## Finding the share of Ti replaced by Hf at which TiB2 (P6/mmm) reaches a given volume per atom

Using Quantum ESPRESSO and LDA, we sought the share of Ti replaced by Hf at which the volume per atom of TiB2 (P6/mmm) comes to 8.6 Å³, with a tolerance of 0.1 Å³. We can run at 0, 25, 50, 75 and 100 % and at no other setting.

Starting at 50 %, we obtain 8.9 Å³.

This exceeds the target, but a single run cannot show the direction. At 100 %, the second run yields 9.6 Å³.

A straight line through the last two runs reaches the target near 29 %. The nearest available setting, 25 %, gives 8.6 Å³.

The target, 8.6 Å³, is met within tolerance, and the search ends.